We calculate the minimum direct gap of NaCuO (I4/mmm) with PBE in Quantum ESPRESSO 7.5 at several values of the biaxial strain in the (001) plane until it equals 1.413 eV within 0.007 eV. Runs are possible only at -3.6, -2.4, -1.2 and 0 %.

Start at 0 %, which gives 1.396 eV. With the extreme setting the value is too low, which leaves settings on one side only. -2.4 % comes next and gives 1.461 eV. Since the target falls between -2.4 % and 0 %, the run at -1.2 % follows and gives 1.429 eV. No setting meets the tolerance. -1.2 % and 0 % are neighbours whose results bracket 1.413 eV, and the closer one is -1.2 % (1.429 eV). Linear interpolation puts the target near -0.6 %.